## Which strain along [111] under uniaxial stress gives SrSnO3 (cubic perovskite) the wanted uniaxial stress

For SrSnO3 (cubic perovskite), we vary the strain along [111] under uniaxial stress and calculate the uniaxial stress with PET-OMat-S+D3(BJ) in UPET until it meets -4.267 GPa, within 0.400 GPa. The available runs cover -2, -1, +1 and +2 % and no other settings.

The search begins at +1 %, with a result of 2.017 GPa. The current result is too high, and more stretching needs more tensile stress. The next run therefore uses -1 % and yields -2.126 GPa.

A linear estimate from the last two runs puts the target near -2.0 %. We run at -2 %, the closest available setting, and obtain -4.346 GPa. The result matches the target of -4.267 GPa within the tolerance, and the search stops after three runs.